Locating the biaxial strain in the (001) plane that yields the required band gap in CdTe (zinc blende)

The band gap of CdTe (zinc blende) is calculated at several values of biaxial strain in the (001) plane with GLLB-SC in GPAW, until it reaches 1.41 eV to within 0.01 eV. Structural relaxation was carried out separately, with PBEsol, before these values were calculated. Calculations are available only at 0, +0.5, +1 and +1.5 %.

The initial calculation, at 0 %, returns 1.45 eV.

With the first result too high at an end of the range, only one side of the settings was left to try. Setting +0.5 % came next and yielded 1.40 eV.

As this is within the tolerance around the target, the search ends.